The aim is to find the strain along [11-20] under uniaxial stress at which SnSe2 (CdI2 type) has a band gap of 0.90 eV, within 0.01 eV. The band gap is calculated with HSE06@PBE in GPAW. The structures used here had been relaxed with PBE+D3(BJ) in a previous step. The available settings are limited to 0, +0.5, +1 and +1.5 %.

The search begins at 0 %, with a result of 0.92 eV.

The value from the first run, at the end of the range, is too high. The search therefore continues on the one remaining side with +0.5 %, which yields 0.90 eV.

With this result inside the tolerance, the search is complete after two runs.